## Tuning the mean nearest-neighbour distance of TiSi (Pnma) by thickness of a film with (010) faces

The question is at which thickness of a film with (010) faces the mean nearest-neighbour distance of TiSi (Pnma) equals 2.474 Å, to within 0.001 Å. It is answered by PET-OMat-S calculations carried out in UPET. Runs are available only at the following settings: 5.5, 7.3, 9.1 and 11 Å.

The first run is made at 7.3 Å and gives 2.469 Å. This is below the target. One run does not show in which direction to move, so a second run is made at 5.5 Å. It gives 2.463 Å. The opposite direction is required. At 9.1 Å, the value is 2.472 Å. Moving further in the same direction, to 11 Å, gives 2.474 Å. The result agrees with the target of 2.474 Å within the tolerance. The search is complete after four runs.